# How the uniaxial stress of GaPO4 (C222_1) depends on strain along [010] under uniaxial stress

We want the strain along [010] under uniaxial stress at which GaPO4 (C222_1) has a uniaxial stress of 0.281 GPa, give or take 0.050 GPa. I used SevenNet-0 in SevenNet to find it. At the moment the only settings I can compute are -1.6, -0.8, +0.8 and +1.6 %.

At -1.6 %, the first result is -0.549 GPa.

Right now the value is too low. Since more stretching needs more tensile stress, I moved to -0.8 %. The value there is -0.296 GPa.

Drawing a straight line through the last two points puts the target near +1.02 %. The nearest setting I can use is +0.8 %. It gives 0.273 GPa.

That is close enough to the target of 0.281 GPa, and I stopped there.